Aim: among 9 films that contain zinc, find one with an electron affinity of 5.74 eV (tolerance 0.06 eV). Each candidate is calculated in turn with PBEsol+D3(BJ), using SIESTA 5.4.2.

From previous calculations, the band gap of each candidate is as follows.

| candidate | crystal structure | film | band gap (eV) |
|---|---|---|---|
| Zn3Cd2S5(11-20) | R3m | 7.8 Å | 2.449 |
| ZnCdO2(100) | Pmn2_1 | 6.8 Å | 0.973 |
| Mg4ZnO5(001) | Immm | 22.1 Å | 1.902 |
| ZnHgF4(100) | Cmmm | 3.5 Å | 0.926 |
| CdZnS2(11-20) | P3m1 | 3.9 Å | 2.957 |
| Zn3SeS2(010) | Imm2 | 11.6 Å | 2.221 |
| MgZnO2(11-20) | P3m1 | 6.5 Å | 2.323 |
| ZnCdSe2(11-20) | R3m | 6.2 Å | 1.851 |
| Zn2AsBr(11-20) | R3m | 8.1 Å | 1.363 |

Within films that contain zinc, earlier results suggest that a larger band gap mostly means a smaller electron affinity. Candidates picked with that in mind.

For Mg4ZnO5(001), taken first, the calculated electron affinity is 2.39 eV.

That is below the target. Moved to a smaller band gap with ZnHgF4(100), at 0.926 eV. Result: 5.71 eV.

Match found: this is the crystal that was looked for. Search closed.